Finding the biaxial strain in the (001) plane at which ZrNbW2N4 (Pmm2) reaches a target volume per atom

For ZrNbW2N4 (Pmm2), which biaxial strain in the (001) plane brings the volume per atom to 10.723 Å³? We accept a result within 0.009 Å³. Calculations are done with PET-OMat-S, using UPET 0.3.1. The available settings are -1.5, -1, -0.5 and 0 %. No other values can be run.

The first run is at 0 %. It gives 10.783 Å³. So far the value is too high. Physics helps here: stretching a crystal usually gives it more volume. The next run therefore uses -0.5 % and gives 10.724 Å³. That is close enough to 10.723 Å³. We stop here.